# Adjusting pressure to reach a target mean nearest-neighbour distance for MgGeO3 (C2/c)

I want the pressure that brings the mean nearest-neighbour distance of MgGeO3 (C2/c) to 1.8095 Å, within 0.0007 Å, and I find it through PBEsol+D3(BJ) calculations in SIESTA. In this workflow I am limited to the settings 0, 1.5, 3, 4.5 and 6 GPa.

The run at 0 GPa comes first and gives 1.8149 Å.

So far the result has been too high. Pressure usually brings the atoms closer together, which is why I chose 3 GPa for the next run. The result was 1.8074 Å.

The straight line through the last two results crosses the target at about 2.2 GPa. At the nearest setting, 1.5 GPa, I get 1.8110 Å.

No setting meets the target. Settings 1.5 GPa and 3 GPa are neighbours, and 1.8095 Å falls between their results, yet both miss by more than the tolerance. I report 1.5 GPa as the closest, at 1.8110 Å, and note that linear interpolation puts the target near 2.1 GPa.